Screening crystals with the rock-salt structure for a target Fermi velocity

This search goes through 8 crystals with the rock-salt structure, one at a time, until one shows a Fermi velocity of 8.520 ×10⁵ m/s within 0.300 ×10⁵ m/s. Method: LAK in VASP. Geometries come from an earlier relaxation with PBE. Candidates with their known mean atomic mass:

| candidate | mean atomic mass (u) |
|---|---|
| NbN | 53.46 |
| TbTe | 143.26 |
| NiSb | 90.23 |
| CdAs | 93.67 |
| TbS | 95.50 |
| FeSi | 41.97 |
| NiSi | 43.39 |
| DyBi | 185.74 |

Earlier results for crystals with the rock-salt structure show that those with a higher mean atomic mass mostly have a lower Fermi velocity. This guides the choice.

Starting with NiSb: 9.095 ×10⁵ m/s. The value lies above the target. A higher mean atomic mass is called for, and TbS, at 95.50 u, gives 3.448 ×10⁵ m/s. To raise the result, the next crystal has a lower mean atomic mass: CdAs, at 93.67 u. Its calculation gives 8.406 ×10⁵ m/s. Found after three runs: this crystal is within the tolerance of the target value.